Goal: among 11 crystals that contain aluminium, find one with a band gap of 0.363 eV (tolerance 0.070 eV). Each candidate is calculated separately in GPAW 26.7.0 at the r2SCAN level. Listed here: mean nearest-neighbour distance for every candidate, taken from earlier calculations.

```
candidate,mean nearest-neighbour distance (Å)
AlGaIn2Se4 (I-42m),2.597
Al4AsN3 (Pm-3m),2.222
AlGa4In3As8 (Pm),2.489
HfAl2 (cubic Laves),2.781
LaAlGe (I4_1md),2.742
SrZrAl2O6 (I-42m),1.982
AlCuPt (Imma),2.499
AlGa3P3N (R3m),2.148
AlGaCu2Se2S2 (C2),2.320
AlAgTe2 (I-42d),2.673
Al2SbP (R3m),2.454
```

For crystals that contain aluminium, earlier results link a larger mean nearest-neighbour distance with a smaller band gap in most cases. Candidates are picked with this in mind. Starting with AlCuPt, the band gap comes out at 0.000 eV. To bring the value up, Al2SbP is chosen (mean nearest-neighbour distance 2.454 Å, smaller). Result: 0.881 eV. Since the value is too high, a crystal with a larger mean nearest-neighbour distance is chosen next. This is AlGa4In3As8, with 2.489 Å, and it gives 0.332 eV. It meets the target of 0.363 eV. This is the crystal sought.